Which of 12 crystals of four elements has a mean nearest-neighbour distance of 2.17 Å, within 0.04 Å? The mean nearest-neighbour distance is calculated with r2SCAN in VASP, one candidate at a time.

Known values of the mean atomic mass are given for all candidates in the following table.

| candidate | mean atomic mass (u) |
|---|---|
| La2AlBiO6 (P-6m2) | 60.98 |
| Ca2ZnWO6 (Fm-3m) | 42.54 |
| InAuPdSb (F-43m) | 134.99 |
| Sc2GeTe2Se2 (I-4m2) | 82.24 |
| Ba6BiAsN2 (Fm-3m) | 113.59 |
| BaSrTi2O6 (I4mm) | 41.67 |
| Ti2SiSnO8 (Imm2) | 30.88 |
| CdPb2SeS2 (I4/mmm) | 111.65 |
| GaCuSiSe4 (Aem2) | 68.18 |
| K3NaIn4Te8 (P422) | 101.27 |
| Ga2In2AsN3 (Pm) | 60.75 |
| SrPb2TeO6 (Fm-3m) | 72.56 |

Earlier results for crystals of four elements show that a higher mean atomic mass mostly goes with a larger mean nearest-neighbour distance. This is used to guide the choice of candidates.

Starting with Ca2ZnWO6, the result is 2.09 Å. Too low a value calls for a higher mean atomic mass, and La2AlBiO6, with 60.98 u, is calculated next, yielding 2.15 Å. This crystal is accordingly taken as the one that was looked for, and no further crystals are examined.